Screening crystals of space group P4mm for a chosen volume per atom

The target is a volume per atom of 19.68 Å³, within 0.50 Å³. The candidates are 12 crystals of space group P4mm. Each run uses LDA in CP2K 2026.2 on one candidate.

The candidates and their known mean atomic mass are listed below.

```
candidate    mean atomic mass (u)
CoBiO3                         63
Sn2TeSe                       111
Y2ScGaN4                       44
Cd3SnTeSe3                    103
Ti2SnPb3O9                     65
Cr2TeSe                        78
Zr3Ti3In2C2                    67
CaSnI2F2                       75
Ni4Te3Se                       87
Na2Mg2CS                       23
KTi2PC                         36
Al2TlPC                        60
```

Within crystals of space group P4mm, the volume per atom is mostly larger where the mean atomic mass is higher. This rule from earlier results directs the search.

1. The first candidate is Cd3SnTeSe3. Its volume per atom comes out as 24.02 Å³.
2. The result is too high. So the search turns to a lower mean atomic mass. The choice is Cr2TeSe, at 78 u. Its result is 19.35 Å³.

This value is close enough to the target. No further crystal is checked.